A search over films with (110) faces for a chosen density of states near the Fermi level

We search 9 films with (110) faces for a density of states near the Fermi level of 0.450 states/eV per atom, allowing a deviation of 0.030 states/eV per atom. The calculations, one candidate at a time, use r2SCAN in the unnamed plane-wave code.

Before starting, we gather the mean nearest-neighbour distance of each candidate from earlier calculations in the following table.

```
candidate,crystal structure,film,mean nearest-neighbour distance (Å)
MgSc(110),CsCl type,12.6 Å,3.079
Hf2TlCd(110),–,"9 Å, Tl at the surface",3.028
AlCo(110),CsCl type,12.0 Å,2.414
In2Ni3Bi2(110),C2/m,7.9 Å,2.563
Y2ZnPt(110),P4/mmm,7.5 Å,2.956
Al5CoRu4(110),P4/mmm,4.2 Å,2.502
Ti2FeCo(110),–,"8 Å, Co at the surface",2.460
ZrTiN2(110),P4/mmm,11.0 Å,2.162
Ti2ZnSn(110),Pmmm,7.1 Å,2.774
```

Since earlier results for films with (110) faces show that those with a larger mean nearest-neighbour distance mostly have a higher density of states near the Fermi level, we let the mean nearest-neighbour distance guide our choice.

We begin the search with Ti2ZnSn(110), obtaining a density of states near the Fermi level of 1.109 states/eV per atom. Because the value is above the target, we look for a smaller mean nearest-neighbour distance and take ZrTiN2(110) (2.162 Å). Its result is 0.433 states/eV per atom. This is the crystal we wanted, found after two runs.